Tuning the electron affinity of ZnTe (wurtzite) through the thickness of a film with (10-10) faces

We want the electron affinity of ZnTe (wurtzite) to equal 3.450 eV, within 0.010 eV. The setting we vary is the thickness of a film with (10-10) faces. Each run is a PBEsol calculation in Quantum ESPRESSO 7.5. Keep in mind that only a few settings are available. They are 3.7, 7.4, 11.1 and 14.8 Å.

Our starting point is 7.4 Å. There the calculation gives 3.417 eV. The result is below the target. We do not yet know the direction to move. We try 3.7 Å and get 3.140 eV. This step made things worse. We try the opposite side instead, at 11.1 Å. There we obtain 3.452 eV. The result is close enough to the target of 3.450 eV. We can stop the search now.